**Selecting from crystals of space group P-3m1 by volume per atom**

This search goes through 16 crystals of space group P-3m1, calculating the volume per atom of each in turn with PBE in VASP, until one reaches 7.03 Å³ within 0.70 Å³. Each candidate's mean atomic mass is known in advance and listed below.

\begin{tabular}{lr}
\hline
candidate & mean atomic mass (u) \\
\hline
NiCu5 & 62.7 \\
Ga2O3 & 37.5 \\
Mg2CdO3 & 34.8 \\
Na2N & 20.0 \\
Si5N3 & 22.8 \\
BeSe4 & 65.0 \\
In7S & 104.5 \\
Bi3As2 & 155.4 \\
Al5P2 & 28.1 \\
Ti2B3 & 25.6 \\
MgCd3Se2 & 86.6 \\
Si2Bi2S & 101.2 \\
YNbN2 & 52.5 \\
Al6O & 25.4 \\
Na2SrO2 & 33.1 \\
Be4H & 7.4 \\
\hline
\end{tabular}

Guiding the choice is a trend from earlier results for crystals of space group P-3m1: those with a higher mean atomic mass mostly have a larger volume per atom.

With Al5P2 as the starting point, the result is 19.04 Å³. With the value too high, Be4H is tried next for its lower mean atomic mass of 7.4 u. Result: 7.25 Å³. This is the crystal that was looked for. It meets 7.03 Å³, and the search needed two runs.